Using PBEsol in GPAW, we searched for the strain along [110] under uniaxial stress that brings the volume per atom of AgSbSe2 (P4/mmm) to 22.733 Å³, with a tolerance of 0.010 Å³. Only the settings -0.75, 0, +0.75 and +1.5 % were available for runs, and no values between them have been computed.

At 0 %, the first calculation returned 22.635 Å³.

Since stretching a crystal usually gives it more volume, and the value found so far was too low, the search shifted to +1.5 %, where the result was 22.835 Å³.

Drawing a straight line through the two most recent results puts the target near +0.73 %. We therefore chose +0.75 %, which is as close as the settings allow, and found 22.734 Å³.

The result matches the target of 22.733 Å³ within the tolerance, and with three runs made the search was finished.

To close this part of the report, the table below sets out each run in the order in which it was made.

```json
[
  {"strain (%)": 0, "volume per atom (Å³)": 22.635},
  {"strain (%)": 1.5, "volume per atom (Å³)": 22.835},
  {"strain (%)": 0.75, "volume per atom (Å³)": 22.734}
]
```